## Looking among films with (11-20) faces for a given surface energy

Aim: find which of 12 films with (11-20) faces reaches a surface energy of 0.39 J/m², give or take 0.06 J/m². Method PET-MAD-S 1.6, program UPET, one crystal at a time. The mean nearest-neighbour distance of every candidate is known from earlier calculations. I list them here.

\begin{tabular}{lrrr}
\hline
candidate & crystal structure & film & mean nearest-neighbour distance (Å) \\
\hline
Ga3Sb2As(11-20) & P3m1 & 6.4 Å & 2.54 \\
CaMg2Bi2(11-20) & P-3m1 & 7.1 Å & 2.96 \\
WN(11-20) & WC type & 8.6 Å & 2.12 \\
Zn4CdTeSe4(11-20) & R3m & 6.1 Å & 2.45 \\
InP(11-20) & wurtzite & 14.7 Å & 2.53 \\
HfMoN2(11-20) & P-6m2 & 8.9 Å & 2.12 \\
Al4AsP3(11-20) & R3m & 5.9 Å & 2.35 \\
MgGeN2(11-20) & P3m1 & 4.8 Å & 1.84 \\
Al2GaIn2Sb5(11-20) & R3m & 6.8 Å & 2.70 \\
Li3N(11-20) & P6/mmm & 12.6 Å & 1.95 \\
Zn5SeS4(11-20) & R3m & 3.9 Å & 2.26 \\
MgAlGaO4(11-20) & R3m & 7.9 Å & 1.89 \\
\hline
\end{tabular}

For films with (11-20) faces, earlier results suggest that the surface energy is mostly lower where the mean nearest-neighbour distance is larger. I pick candidates on that basis.

1. The first crystal I calculate is MgAlGaO4(11-20), with a surface energy of 1.13 J/m².
2. Too high. I switch to a larger mean nearest-neighbour distance, choosing Zn5SeS4(11-20) at 2.26 Å: 0.42 J/m².

This is the crystal sought. Search finished after two runs.